Finding the biaxial strain in the (0001) plane at which Hf2FeNiO6 (R3) reaches a target volume per atom

The question: at which biaxial strain in the (0001) plane does the volume per atom of Hf2FeNiO6 (R3) reach 11.37 Å³, within 0.03 Å³? We answer it with PBEsol calculations in VASP. Runs are possible only at 0, +1.5, +3 and +4.5 %.

Starting at 0 % gives 11.19 Å³.

We try +3 % next, because the value is too low and stretching a crystal usually gives it more volume. The run gives 11.52 Å³.

A straight line through the last two runs reaches the target at about +1.6 %. The nearest available setting is +1.5 %. It gives 11.39 Å³.

That is close enough to 11.37 Å³. We stop here.